## A target minimum direct gap among crystals that contain nitrogen

Goal: among 9 crystals that contain nitrogen, find one whose minimum direct gap is 3.606 eV within 0.200 eV. Method: LDA calculations in ABINIT, one candidate after another. Before these calculations, the structures had been relaxed with rev-vdW-DF2, which is a different method. For every candidate, the mean atomic mass is already known. It is listed in the table below.

| candidate | mean atomic mass (u) |
|---|---|
| Al2B2PN3 (Pmm2) | 18.6 |
| InB2N3 (P6_3/mcm) | 29.7 |
| AlBN2 (P-3m1) | 16.5 |
| AlBN2 (R3m) | 16.5 |
| BN (wurtzite) | 12.4 |
| AlN (P6_3/mmc) | 20.5 |
| BN (rock salt) | 12.4 |
| BAsN2 (R3m) | 28.4 |
| AlB2N3 (Fmm2) | 15.1 |

Earlier results for crystals that contain nitrogen show that those with a higher mean atomic mass mostly have a smaller minimum direct gap. This rule guides the choice of the next candidate. Candidate 1 is Al2B2PN3, with a calculated minimum direct gap of 1.922 eV. The value is short of the target, so a crystal with a lower mean atomic mass comes next. For AlB2N3, with 15.1 u, the result is 3.480 eV. The value is within the tolerance. This crystal is therefore the one sought, and the search ends after two runs.